Our target is an in-plane stress of -1.39 GPa for AlInP2 (P3m1), within 0.30 GPa, and the setting to vary is the biaxial strain in the (0001) plane. Each run is a PBEsol calculation in Quantum ESPRESSO. The choice is limited, as the calculations can be carried out only at -1.6, -0.8, +0.8 and +1.6 %.

At -1.6 %, the starting point, the result is -2.69 GPa. At this point the value is too low. It is well established that more stretching needs more tensile stress, so -0.8 % is the sensible next step. It gives -1.31 GPa. The result is within the tolerance, so the search finishes after two runs. Between the runs, an interpolation puts exactly -1.39 GPa at about -0.846 %.